### WMoSeS3 (P3m1): search over biaxial strain in the (0001) plane for a target band gap

Using LDA in Quantum ESPRESSO, I vary the biaxial strain in the (0001) plane until the band gap of WMoSeS3 (P3m1) is 0.80 eV to within 0.01 eV. Geometries: relaxed earlier with PBE+D3(BJ), then kept fixed for these calculations. The settings open to me are -4.5, -3, -1.5 and 0 %, and nothing else.

Starting at 0 %, I get 0.67 eV. My starting point was already at the end of the range, and the result there was too low. That leaves only one direction to go, so the next run was -1.5 %, which gave 0.70 eV. Still short of the target after a step the right way. I tried -3 %, further on: 0.75 eV. The linear estimate from the last two runs is about -4.5 %. I used -4.5 %, the closest setting, and got 0.81 eV. That matches 0.80 eV within tolerance. Done.